Calculations with PBEsol in VASP determine the pressure that brings the density of Al8Sb4AsP3 (R3m) to 3.704 g/cm³ within 0.010 g/cm³. The available settings are limited to 0, 1.5, 3 and 4.5 GPa.

Starting at 4.5 GPa, the result is 3.848 g/cm³. It is known that pressure raises the density. With the value too high, this favours 3 GPa, which gives 3.776 g/cm³. By a straight line through the last two runs, the target lies at about 1.5 GPa. Run at 1.5 GPa, the nearest available: 3.700 g/cm³. That matches 3.704 g/cm³ within tolerance, and the search stops here, after three runs.